Among 12 crystals of three elements, we look for one with a maximum zone-centre phonon frequency without LO shift of 602.3 cm⁻¹, to within 20.0 cm⁻¹. Candidates are calculated one after another with PET-MAD-S 1.6 in UPET. From earlier calculations, the candidates have the following volumes per atom:

```
candidate                  volume per atom (Å³)
Pb2NCl (R-3m)                            22.877
Rh2IrSn (I4/mmm)                         15.118
BaIF (half-Heusler)                      36.358
BeInN (P2_1/c)                           13.691
GaAlN2 (R3m)                             10.911
LiTaO3 (cubic perovskite)                12.143
Zn5Te4Se (R3m)                           27.350
TaInS2 (P6_3/mmc)                        20.903
Sr3SeS2 (P-3m1)                          28.667
ScAlAs2 (P3m1)                           25.677
Na6BiAs (P-6m2)                          27.746
Zr2MoN (P6_3/mmc)                        16.067
```

Guide for the search: in earlier results for crystals of three elements, a larger volume per atom mostly came with a lower maximum zone-centre phonon frequency without LO shift. The first candidate is Na6BiAs, with a maximum zone-centre phonon frequency without LO shift of 211.1 cm⁻¹. The result is too low. With a smaller volume per atom of 15.118 Å³, Rh2IrSn is next and gives 222.3 cm⁻¹. The value falls short of the target. A crystal with a smaller volume per atom is next, GaAlN2 with 10.911 Å³, and it gives 720.6 cm⁻¹. A straight line through the last two results puts the target at a volume per atom of about 11.910 Å³. Of the remaining candidates, LiTaO3 comes nearest, at 12.143 Å³, and gives 607.1 cm⁻¹. This is the crystal sought. It was found after four runs.